## Crystals that contain lutetium: looking for a chosen band gap

Which of 10 crystals that contain lutetium has a band gap of 6.55 eV, within 0.30 eV? We calculate the band gap one candidate at a time with PBE0@PBE in GPAW. All calculations start from structures relaxed with PBEsol.

Below is the mean atomic mass for all candidates, known before the search starts.

| candidate | structure | mean atomic mass (u) |
|---|---|---|
| RbLuF4 | R-3m | 56.1 |
| KLuS2 | R-3m | 69.5 |
| LuTaO4 | Pmn2_1 | 70.0 |
| LuYO3 | P2/m | 62.4 |
| LiLuO2 | R-3m | 53.5 |
| LuTlTe2 | R-3m | 158.6 |
| LuAlO3 | I4/mcm | 50.0 |
| KLuF4 | R-3m | 48.3 |
| LuYO3 | P6_3/mmc | 62.4 |
| RbLuAsI | R3m | 115.6 |

Among crystals that contain lutetium, a higher mean atomic mass has mostly gone with a smaller band gap in earlier results. We use that to guide the choice.

First up is KLuS2, with a band gap of 4.01 eV.

That is too low, so a crystal with a lower mean atomic mass is next: KLuF4, whose mean atomic mass is 48.3 u. It gives 10.35 eV.

Being too high, this points towards a higher mean atomic mass. The candidate LuYO3 (P2/m), with a mean atomic mass of 62.4 u, gives 6.67 eV.

So this is the one, and no further candidates need checking.